Target mean nearest-neighbour distance of YScAl2O6 (P-3m1): determination of the required biaxial strain in the (10-10) plane

At which biaxial strain in the (10-10) plane does the mean nearest-neighbour distance of YScAl2O6 (P-3m1) come to 1.931 Å, within 0.001 Å? This is answered by PBE calculations carried out in VASP. Calculations can be carried out only at -0.5, 0, +0.5 and +1 %.

Starting at 0 %, the result is 1.937 Å. It is known that stretching a crystal usually moves its atoms apart. With the current value too high, −0.5 % was therefore chosen next, and 1.931 Å was obtained. This is within the tolerance, and the search ends.